Target: lattice parameter a of NiSbS3 (C2/m) equal to 6.68 Å, within 0.01 Å. The pressure needed is found from r2SCAN+rVV10 calculations in the unnamed plane-wave code. Only the settings 0, 1.5, 3 and 4.5 GPa are available for calculation.

The first run is made at 0 GPa. Result: 6.74 Å. Because pressure usually shortens the lattice parameters, and the value obtained so far is too high, the search was moved to 3 GPa. This run gave 6.64 Å. By a straight line through the two latest results, the target lies at about 1.8 GPa. The run at 1.5 GPa, nearest to it, gives 6.68 Å. At 1.5 GPa, 6.68 Å lies within the tolerance. The search ends after three runs.

The runs described above are tabulated below in order of execution.

```
pressure (GPa),a (Å)
0,6.74
3,6.64
1.5,6.68
```